The aim was a mean nearest-neighbour distance of 2.2532 Å for Hf3CN2 (P2_1/m), within 0.0020 Å, by varying the share of Hf replaced by Zr. Calculations used r2SCAN in VASP. Only 0, 33.3, 50, 83.3 and 100 % are available as settings for the runs.

Starting at 83.3 %, we obtain 2.2924 Å. Too high. The next run, at 100 %, shows which way to go: it gives 2.2932 Å. Since the result moved away from the target, we tried 50 % instead. It gives 2.2729 Å. The linear estimate is 1 %. The nearest setting we can use is 0 %. It gives 2.2531 Å. The target was 2.2532 Å, and this result is within the tolerance. The search ended after four runs.